## Selection of a crystal by band gap from crystals of space group P1 that contain oxygen

The aim was to find which of 15 crystals of space group P1 that contain oxygen had a band gap of 2.81 eV, within 0.20 eV. The band gap was calculated for one candidate at a time with PBE in VASP. Each candidate's mean atomic mass was available in advance and is tabulated here.

\begin{tabular}{lr}
\hline
candidate & mean atomic mass (u) \\
\hline
YScNb2O8 & 37.3 \\
Mg2WMoH4O10 & 27.4 \\
TiSiSnO6 & 32.3 \\
BaSr3In4O10 & 56.6 \\
GaInP6O18 & 25.3 \\
KLi2AuO2 & 47.0 \\
KNa7B4O10 & 18.3 \\
V2WMoO8 & 42.5 \\
ZrWO5 & 50.7 \\
Ga3In5O12 & 48.8 \\
AlInP6O18 & 23.7 \\
In4AsPO10 & 45.3 \\
HfW3O8 & 71.5 \\
Ti2TaVO8 & 38.0 \\
YAl6GaO12 & 25.6 \\
\hline
\end{tabular}

For crystals of space group P1 that contain oxygen, earlier results indicated that the band gap was mostly smaller when the mean atomic mass was higher. Candidates were picked on that basis.

For TiSiSnO6, the first candidate, the result was 3.40 eV. Since the value exceeded the target, YScNb2O8 was chosen for its higher mean atomic mass of 37.3 u. Its result was 2.81 eV. With this result inside the tolerance, the crystal was identified and no further candidates were examined. The search used two runs.